The minimum direct gap of 14 crystals of four elements is calculated one by one with HSE06@PBE in GPAW 26.7.0 until one comes within 0.20 eV of 3.19 eV. Before these calculations, the structures were relaxed with r2SCAN.

The candidates are listed below together with their known mean atomic masses.

| candidate | structure | mean atomic mass (u) |
|---|---|---|
| CaGeH2O4 | I-42d | 22.3 |
| NbAlSn2O6 | Amm2 | 45.3 |
| GaInAsP | Cm | 72.6 |
| NaLaHf2O6 | P4/mmm | 61.5 |
| Cd4Te2SeS | P3m1 | 102.0 |
| Sr2CdWO6 | Imm2 | 56.7 |
| ZnIn4CdSe8 | C2 | 90.6 |
| BaSrHf2O6 | Fm-3m | 67.8 |
| Li2MoGeO6 | R-3 | 27.8 |
| Sr2NbAlO6 | P4/mmm | 39.1 |
| LaHfNO2 | Pmma | 72.7 |
| HfSiSn2O8 | R3m | 47.7 |
| LiZr2AlO6 | Pmm2 | 31.2 |
| Zr2SbAs3S12 | Pm | 50.8 |

Since earlier results for crystals of four elements show that those with a higher mean atomic mass mostly have a smaller minimum direct gap, the mean atomic mass of each candidate offered a guide to where its minimum direct gap would lie. The first result is that of Cd4Te2SeS: 0.81 eV. This is too low, so a crystal with a lower mean atomic mass is next: GaInAsP, whose mean atomic mass is 72.6 u. It gives 0.80 eV. Contrary to the rule of thumb, GaInAsP lies further from the target, which shows that the mean atomic mass alone does not decide the result. The search goes on. With the value too low, a candidate with a lower mean atomic mass follows. NbAlSn2O6, whose mean atomic mass is 45.3 u, gives 2.86 eV. A straight line through the last two results puts the target at a mean atomic mass of about 40.9 u. Of the candidates left, Sr2NbAlO6 comes nearest (39.1 u), and it gives 3.09 eV. This is the crystal sought, since its result meets the target of 3.19 eV.